This search addresses the share of Sc replaced by Lu at which GdScO3 (Pnma) attains a lattice parameter c of 5.6458 Å (tolerance 0.0090 Å), using the unnamed plane-wave code at the PBE level. The search was confined to the discrete settings 0, 25, 50, 75 and 100 %.

An initial run at 75 % yields 5.6253 Å. A value below the target is obtained, so a second point is required to establish the trend. At 25 %, 5.5447 Å results.

The last step went in the wrong direction, so 100 %, on the other side, is tried next, giving 5.6709 Å. No setting meets the tolerance. The neighbouring settings 75 % and 100 % give results either side of the target of 5.6458 Å, but neither lies close enough. The nearer is 75 %, with 5.6253 Å, and a straight line between the two results reaches 5.6458 Å at about 86 %.